# Which of the crystals of four elements has the wanted formation energy?

This section looks for a crystal among 8 crystals of four elements whose formation energy is -1.46 eV/atom, give or take 0.06 eV/atom. Candidates are calculated one by one with PBE in the unnamed code.

Earlier calculations give the volume per atom of each candidate, as listed below.

| candidate | volume per atom (Å³) |
|---|---|
| LiZrNbAu (Pmm2) | 17.99 |
| NiPd2PtGe4 (Pm) | 15.97 |
| HfTiMoO6 (Imm2) | 10.20 |
| Ga2In2Sb3As (R3m) | 31.67 |
| ZrHf3CN3 (R3m) | 12.08 |
| MgHgTeSe (P3m1) | 31.89 |
| RhBiSO2 (P4mm) | 16.47 |
| HfTi4V2N7 (R3m) | 9.65 |

Looking at earlier results for crystals of four elements, a larger volume per atom usually comes with a higher formation energy. The search makes use of this.

Our first calculation, for MgHgTeSe, yields -0.63 eV/atom. Since the result is above the target, the next candidate should have a smaller volume per atom. We pick LiZrNbAu (17.99 Å³), which gives -0.04 eV/atom. Against the rule of thumb, the result for LiZrNbAu moved away from the target, so the volume per atom is clearly not all that counts. The search continues. With the result above the target, we try HfTi4V2N7, whose volume per atom of 9.65 Å³ is smaller. Its result is -1.46 eV/atom. So this crystal is the one sought, found in three runs.